Finding the biaxial strain in the (001) plane at which SrScIr4 (F-43m) reaches a target density

Problem: for SrScIr4 (F-43m), which biaxial strain in the (001) plane brings the density to 13.84 g/cm³ within 0.02 g/cm³? Each trial is a PBEsol calculation in VASP. The search is restricted to 0, +1.5, +3 and +4.5 %, since no other settings can be run.

A first run at 0 % yields 14.25 g/cm³. With the value too high and given that stretching a crystal usually lowers its density, the search moves to +3 %. Result: 13.98 g/cm³.

By a straight line through the last two runs, the target lies at about +4.6 %. Running +4.5 %, the closest available, yields 13.85 g/cm³. Answer: +4.5 %, which gives 13.85 g/cm³. Three runs were needed in all.